Using PBE in the unnamed code, the density of Zn2GeSnN4 (Pc) is calculated at several values of the pressure until it comes to 6.424 g/cm³, within 0.010 g/cm³. Only the following settings can be run: 0, 2.5, 5 and 7.5 GPa.

At 2.5 GPa the result is 6.240 g/cm³. Current value: too low. Because pressure raises the density, the search moves toward 5 GPa. Result: 6.337 g/cm³.

Drawing a straight line through the last two points puts the target near 7.2 GPa. We run at 7.5 GPa, the closest setting, and get 6.428 g/cm³. This is within the tolerance, so the search stops here.